Here the aim was a minimum direct gap of 1.126 eV, within 0.050 eV, among 12 crystals that contain tin. Each candidate was calculated in turn at the rVV10 level in the unnamed code.

Below, the candidates are listed together with their volume per atom, taken from earlier calculations.

```
candidate   structure  volume per atom (Å³)
SnO              Pnma                  19.8
CdSn3O4          P4mm                  18.6
Pt2Sn3S10        C2/m                  22.3
ZrSnSeS3         P3m1                  24.3
PtSnS4          P-3m1                  21.3
Sn4Se3S            Pm                  28.1
SnBiSbTe4         R3m                  34.8
Ge2Sn2Se3S         Pm                  26.2
Ge2SnPbSe4         Pm                  27.3
Sn2O3            C2/m                  16.1
GeSnSb4Te8       C2/m                  33.3
GeSnBr4        P4/nmm                  38.2
```

For crystals that contain tin, earlier results indicate that the minimum direct gap is mostly smaller where the volume per atom is larger. This served as a guide in the search. For Ge2Sn2Se3S, the first candidate, the calculated minimum direct gap is 0.878 eV. With the value below the target, we turned to Pt2Sn3S10, whose volume per atom is smaller at 22.3 Å³, giving 1.101 eV. With this result within the tolerance, the crystal meets the target of 1.126 eV, and no further candidates were examined.